Target mean nearest-neighbour distance among crystals of space group C2 that contain sulfur

The question is which of 9 crystals of space group C2 that contain sulfur has a mean nearest-neighbour distance of 2.3112 Å, within 0.0070 Å. The mean nearest-neighbour distance is calculated for one candidate at a time with PBEsol in GPAW 26.7.0. Known values of mean atomic mass for all candidates are given in the following table.

| candidate | mean atomic mass (u) |
|---|---|
| Ge2Se3S | 69.0 |
| Li2Al2SeS3 | 30.4 |
| AuAsP2S7 | 50.8 |
| Ga2Cu2SeS3 | 55.2 |
| Ga2Cu2TeS3 | 61.3 |
| In2Cu2SeS3 | 66.5 |
| Li6HS2I | 23.4 |
| Al2Cu2SeS3 | 44.5 |
| Si2GeS6 | 35.7 |

Among crystals of space group C2 that contain sulfur, a higher mean atomic mass has mostly been found together with a larger mean nearest-neighbour distance in earlier results. The choice of the next candidate was guided by this. First, Li6HS2I is tried, giving 2.2047 Å. The value lies below the target, and a candidate with a higher mean atomic mass is taken: Al2Cu2SeS3 (44.5 u), which gives 2.2893 Å. The linear estimate from the last two results is a mean atomic mass of about 50.0 u. The remaining candidate nearest to that is AuAsP2S7, at 50.8 u, and it gave 2.0882 Å. For AuAsP2S7, the value moved away from the target, contrary to the rule of thumb. The mean atomic mass is therefore not the only factor, and the search goes on. Since the value is too low, a higher mean atomic mass is looked for. Ge2Se3S (69.0 u) is chosen and gives 2.3106 Å. The target of 2.3112 Å is met within the tolerance, so this crystal is the one that was looked for.